# Tuning the band gap of ZnCdO2 (P3m1): a search over share of Cd replaced by Mg

The aim is to find the share of Cd replaced by Mg at which the band gap of ZnCdO2 (P3m1) reaches 1.395 eV, to within 0.100 eV. This is determined from calculations with PBEsol in the unnamed code. Calculations are available only at 0, 33.3, 66.7 and 100 %.

The first run, at 66.7 %, gives 1.196 eV.

Too low, but with only one point the direction is unclear. A second run at 33.3 % gives 0.623 eV.

The change was in the wrong direction. At 100 %, on the opposite side, the result is 1.705 eV.

No available setting reaches 1.395 eV within the tolerance. The adjacent settings 66.7 % and 100 % give results on either side of it. Setting 66.7 % is the closer, with 1.196 eV, and a linear estimate between the two gives about 80 %.